We want the formation energy of Nb6HgSn (Pm-3) to be -0.0022 eV/atom, within 0.0070 eV/atom. The question is which share of Nb replaced by Ta gives this. Calculations with PBE in VASP answer it. Only the following settings can be computed: 0, 33.3, 50, 83.3 and 100 %.

At 33.3 %, the first calculation gives 0.0413 eV/atom.

We are too high, but one run cannot show the way. The next run is at 50 %. It gives 0.0626 eV/atom.

Wrong direction. Next is 0 %, on the other side, which gives -0.0024 eV/atom.

The result lies within the tolerance. We are done after three runs.

The exact target of -0.0022 eV/atom would lie at about 0.2 %, by interpolation between the runs.